## Finding the pressure at which Co3Ni3Cu2 (R-3m) reaches a target density

The task is to bring the density of Co3Ni3Cu2 (R-3m) to 8.941 g/cm³, within 0.040 g/cm³, by changing the pressure. Each run is a PET-OMat-S calculation in UPET. The available settings are 0, 5, 10 and 20 GPa. Runs at any other setting are not possible.

We begin with 10 GPa and obtain 9.394 g/cm³.
With the value too high, and knowing that pressure raises the density, we choose 5 GPa. This run gives 9.181 g/cm³.
We draw a straight line through the last two results. It meets the target near −0.6 GPa. We run at 0 GPa, the closest setting, and get 8.949 g/cm³.
The result lies within the tolerance of the target value. We stop.